# Search over biaxial strain in the (110) plane for a chosen density of BP (zinc blende)

For BP (zinc blende), the biaxial strain in the (110) plane is varied until the density reaches 2.98 g/cm³ within 0.01 g/cm³. Each run is an LDA calculation in GPAW. Results are available for -2.4, -1.2, 0, +1.2 and +2.4 %, and nowhere in between.

The first run, at +2.4 %, gives 2.94 g/cm³. It is known that stretching a crystal usually lowers its density. With the current value too low, the next setting is +1.2 %, and it gives 3.00 g/cm³. Between +1.2 % and +2.4 %, two neighbouring settings, the results bracket 2.98 g/cm³, but neither is within the tolerance. +1.2 % is the nearer of the pair and gives 3.00 g/cm³. Drawing a straight line between the two results suggests that the target would be reached at about +1.6 %.